## Identifying, among crystals that contain lutetium, a crystal of given Young's modulus

The task is to find which of 11 crystals that contain lutetium has a Young's modulus of 238.09 GPa, within 7.00 GPa. The Young's modulus is calculated for one candidate at a time with PBEsol in the unnamed code.

Values of mean nearest-neighbour distance for the candidates, as obtained in earlier calculations, are collected below.

```
candidate	structure	mean nearest-neighbour distance (Å)
LuBi2ClO4	P4/mmm	2.371
Lu2C	R-3m	2.379
Lu2BiN	P4/nmm	2.422
LuAl2GaO6	R3	1.927
LuYAl2O6	Imm2	1.948
Lu3Sb2S	P-3m1	2.857
Lu2Se3	Immm	2.767
Lu4ScAl2GaO12	R3	1.999
Lu6AlGaO12	R-3	2.031
LuNbO4	P2_1	2.012
Lu3AlO6	R-3	2.007
```

For crystals that contain lutetium, earlier results indicate that the Young's modulus is mostly lower where the mean nearest-neighbour distance is larger. This trend is used to select the next candidate.

The first candidate is LuNbO4, with a calculated Young's modulus of 217.22 GPa. Since the value falls short of the target, the search moves to a smaller mean nearest-neighbour distance and takes LuAl2GaO6 (1.927 Å). Its result is 240.41 GPa. With this result the target of 238.09 GPa is met within the tolerance, and the search among the crystals ends here.